Which of 8 sheets that contain phosphorus reaches an electron affinity of 4.8 eV, within 0.1 eV? rev-vdW-DF2 calculations in VASP 6.6.1 test one candidate at a time. The band gap of every candidate is known from earlier calculations and listed below.

```
candidate          form  band gap (eV)
NiPO3          2 layers            0.7
CrPS4          2 layers            0.6
MnSnP2S6   single layer            1.1
CrAgP2Se6      2 layers            0.7
AsPO4      single layer            4.3
GePbPBr        2 layers            0.6
CoAs2PCl2      2 layers            0.2
AlPN2          2 layers            1.5
```

The choice is guided by earlier results for sheets that contain phosphorus: a larger band gap has mostly come with a smaller electron affinity. AsPO4 comes first. Its electron affinity is 4.6 eV. The result is too low. Next comes AlPN2, whose band gap is smaller (1.5 eV). It gives 4.4 eV. Moving away from the target, AlPN2 shows that band gap is not the only factor. The search goes on. To go up, the next choice is CrAgP2Se6, whose band gap of 0.7 eV is smaller. It gives 4.7 eV. With this result the search has found its crystal, after three runs.